Question: at which strain along [0001] under uniaxial stress does the volume per atom of AlGaIn2O6 (P-6m2) reach 11.33 Å³, within 0.01 Å³? Calculations with PBEsol in VASP answer it. Runs are possible only at 0, +0.8, +1.6 and +2.4 %.

The first run, at 0 %, gives 11.26 Å³. The current result is too low. It is known that stretching a crystal usually gives it more volume. This points to +1.6 %, which gives 11.33 Å³. With this result inside the tolerance, the search ends. It takes two runs in all.